We look for the strain along [110] under uniaxial stress at which Sr2NbRuO6 (I4/m) has a mean nearest-neighbour distance of 2.124 Å. A deviation of up to 0.001 Å is accepted. Each run is a MACE-MPA-0 calculation with MACE. Runs are only possible at -3, -2, -1 and 0 %.

At 0 %, the first calculation gives 2.143 Å. The last result is too high. The relevant physics is that stretching a crystal usually moves its atoms apart. -2 % lies on the side this suggests. Its result is 2.130 Å. A straight line through the last two runs reaches the target at about -2.9 %. The nearest available setting is -3 %, which gives 2.124 Å. We have our setting. -3 % yields 2.124 Å, within range of 2.124 Å, after three runs.